For a set of 11 crystals of three elements, a candidate with a minimum direct gap of 1.69 eV, within 0.10 eV, was sought. The calculations were performed with VASP 6.6.1 and r2SCAN+rVV10, one candidate at a time. The structures used here were obtained from a preceding relaxation with PBEsol. The candidates are listed below together with their known mean atomic mass.

```
candidate  structure  mean atomic mass (u)
SrWSe4        I4_1/a                    98
Li2GeS3           Cc                    30
YAsO4         I4_1/a                    38
Ga5Sb4As          Cm                    91
SiGe5N8          I-4                    36
RbSbO2          C2/c                    60
SICl             R-3                    65
GaAlN2          R-3m                    31
AlIn3P4        I-42m                    62
YScO3            R32                    36
Sc3InO6           Cm                    35
```

Candidates were selected with the help of earlier results for crystals of three elements, which show that a higher mean atomic mass mostly coincides with a smaller minimum direct gap. Initially, YAsO4 was calculated, and its minimum direct gap was found to be 4.53 eV. The value being above the target, the next candidate was Ga5Sb4As, which has a higher mean atomic mass (91 u). It gave 0.38 eV. Since the value fell short of the target, SICl, with a lower mean atomic mass of 65 u, was calculated next, yielding 1.71 eV. Agreement within the tolerance was thereby obtained, and the search among the crystals was ended after three runs.